Problem: determine the strain along [010] under uniaxial stress that gives Cd4TeSe2S (Cm) a volume per atom of 29.30 Å³ ± 0.02 Å³. Method: PET-MAD-S 1.6, as run in UPET 0.3.1. Only the settings -3, -2, -1 and 0 % can be computed.

The search starts at 0 %. The result there is 29.39 Å³. So far the value is too high. It is known that stretching a crystal usually gives it more volume. The search therefore moves to −2 %, with the result 29.20 Å³. The last two results, joined by a straight line, meet the target at about −0.9 %. At −1 %, the available setting closest to this, the result is 29.30 Å³. The result lies within the tolerance of the target value, and the search stops after three runs.

All runs described above are collected in the following table in the order of execution.

```
strain (%)  volume per atom (Å³)
0                          29.39
−2                         29.20
−1                         29.30
```